This section reports on a search for the pressure at which WMo3Se2S6 (Cm) attains a band gap of 1.36 eV, with a tolerance of 0.02 eV. All runs use HSE06@PBE in GPAW. The structures used here were relaxed beforehand with r2SCAN+D3(BJ). Calculations can be carried out only at the following settings: 0, 1.5, 3 and 6 GPa.

The initial run was made at 3 GPa and produced 1.15 eV.
The result lies below the target. Since one run alone does not indicate the direction of change, a further calculation was performed at 1.5 GPa. It gave 1.24 eV.
On a straight-line estimate through the last two results, the target lies at about -0.5 GPa. The next run was therefore made at 0 GPa, the nearest possible setting, and gave 1.36 eV.
This lies within the tolerance of the target, and the search is concluded after three runs.